Matching a target density of states near the Fermi level within crystals that contain niobium

We screened 13 crystals that contain niobium for a density of states near the Fermi level of 0.093 states/eV per atom, within 0.010 states/eV per atom, by calculating one candidate at a time with MS2 in GPAW.

Earlier calculations had provided the volume per atom for every candidate, as summarised in the following table.

```
candidate     structure  volume per atom (Å³)
NbN             WC type                 10.73
NbS           NiAs type                 15.46
NbGe2            P6_222                 15.84
HfTa4NbC4          C2/m                 12.85
TiNb2PdSi4           Pm                 15.02
NbGe2            I4/mmm                 15.93
NbSF2            P4/mmm                 19.41
NbCo2Ir          P4/mmm                 12.70
Nb2CS          P6_3/mmc                 13.63
NbGe        zinc blende                 24.31
NbMo          CsCl type                 16.48
Ta4NbVC4           C2/m                 12.23
ZrNb2PdSi4           Pm                 15.98
```

The selection relied on a trend observed earlier for crystals that contain niobium: where the volume per atom was larger, the density of states near the Fermi level was mostly higher as well.

The calculation for NbS, the first candidate, yielded 0.645 states/eV per atom. Since the value exceeded the target, the next candidate was chosen with a smaller volume per atom. The calculation for NbN (10.73 Å³) yielded 0.087 states/eV per atom. The result met the target of 0.093 states/eV per atom within the tolerance, and this crystal was taken as the one sought.